The aim is to find the biaxial strain in the (001) plane at which the density of ZrHf2TiN4 (Cm) reaches 9.979 g/cm³, within 0.020 g/cm³. This is determined from PBE calculations in GPAW. Only the following settings can be computed: -1.6, -0.8, 0, +0.8 and +1.6 %.

The first run, at 0 %, gives 10.080 g/cm³. So far the result is too high. It is known that stretching a crystal usually lowers its density. This points to +1.6 % as the next setting, and it gives 9.865 g/cm³. From a straight line through the two latest points, the target lies at about +0.75 %. At +0.8 %, the nearest setting, the result is 9.973 g/cm³. This run is within the tolerance. No further settings are tried.